This workflow searches for the share of P replaced by As that brings the mean nearest-neighbour distance of B2PN (P3m1) to 1.7001 Å (tolerance 0.0020 Å). Each run is a PBE calculation in Quantum ESPRESSO 7.5. No intermediate settings are available, as runs are limited to 0, 33.3, 66.7 and 100 %.

The search begins with a run at 33.3 %. The result is 1.7105 Å. The value is above the target. With only one point, the direction is not yet known, so the next run is at 100 %, giving 1.7336 Å. A linear estimate from the last two results puts the target at roughly 3 %, so the next run is at 0 %. It gives 1.6993 Å. With this value inside the tolerance, the workflow finishes.

The following table records each of the runs in turn, from first to last.

| share replaced (%) | mean nearest-neighbour distance (Å) |
|---|---|
| 33.3 | 1.7105 |
| 100 | 1.7336 |
| 0 | 1.6993 |